Longitudinal speed of sound among crystals of space group P3m1

Which of 12 crystals of space group P3m1 has a longitudinal speed of sound of 4.55 km/s, within a tolerance of 0.20 km/s? To answer this, the longitudinal speed of sound is computed for each candidate in turn with PET-MAD-S 1.6 in UPET 0.3.1. The table below lists the mean nearest-neighbour distance of every candidate, taken from earlier calculations.

| candidate | mean nearest-neighbour distance (Å) |
|---|---|
| Ga2InAs3 | 2.48 |
| HfTiTaN3 | 2.18 |
| Ti3Al2RuN2 | 2.22 |
| ZrMoCN | 2.20 |
| La2Au2GeSn | 2.87 |
| Cu6TeSeS4 | 2.26 |
| Hf2NbC2N | 2.25 |
| Sc3AlGa2N6 | 1.98 |
| Al2PN | 2.02 |
| InAuPd2Sn | 2.70 |
| MgZn5Te5S | 2.58 |
| MgZnSeS | 2.43 |

For crystals of space group P3m1, the longitudinal speed of sound has been found in most cases to decrease as the mean nearest-neighbour distance increases, which informs the selection of the next candidate. Starting with InAuPd2Sn, the calculated longitudinal speed of sound amounts to 3.64 km/s. The value lies below the target. The next candidate is therefore MgZn5Te5S, with a smaller mean nearest-neighbour distance of 2.58 Å, and its calculation yields 3.87 km/s. A straight line through the last two results places the target at a mean nearest-neighbour distance of about 2.23 Å. Among the remaining candidates, Ti3Al2RuN2 comes nearest, with 2.22 Å, and gives 7.38 km/s. Joining the last two results by a straight line indicates a mean nearest-neighbour distance of roughly 2.51 Å for the target. The nearest remaining candidate is Ga2InAs3 (2.48 Å), which gives 4.41 km/s. This crystal thus satisfies the condition of the search, which ends here.